Choosing one of the crystals that contain lithium by its effective electron mass

My aim was to find a crystal among 10 crystals that contain lithium with an effective electron mass of 0.802 mₑ, allowing a deviation of 0.020 mₑ. Each candidate was calculated separately with LDA (VWN) in FLEUR. For the geometry of each crystal I used structures relaxed earlier with PBEsol.

From earlier calculations, I already knew the band gap of each candidate. These values are listed here:

| candidate | band gap (eV) |
|---|---|
| Cs2LiBiBr6 (Fm-3m) | 2.791 |
| NaLiSe (P4/nmm) | 2.346 |
| LiF (rock salt) | 8.990 |
| SrLi4Se2I2 (P4/mmm) | 1.923 |
| Li3Bi (Fm-3m) | 0.433 |
| BaLiAs (P-6m2) | 0.495 |
| LiScO2 (I4_1/amd) | 3.823 |
| LiInO2 (R-3m) | 2.320 |
| LiBeP (P4/nmm) | 1.070 |
| Na2Li3F5 (I4/mmm) | 6.713 |

Since earlier results for crystals that contain lithium show that a larger band gap mostly means a larger effective electron mass, I used the band gap to decide where to look next.

1. I started with NaLiSe, which gave 0.245 mₑ.
2. Since the result was below the target, I moved to a larger band gap and tried LiF (8.990 eV), which gave 0.909 mₑ.
3. To bring the result down, I went to Na2Li3F5, which has a smaller band gap (6.713 eV). Its result was 0.795 mₑ.

So this is the crystal I was searching for, and I stopped at this point.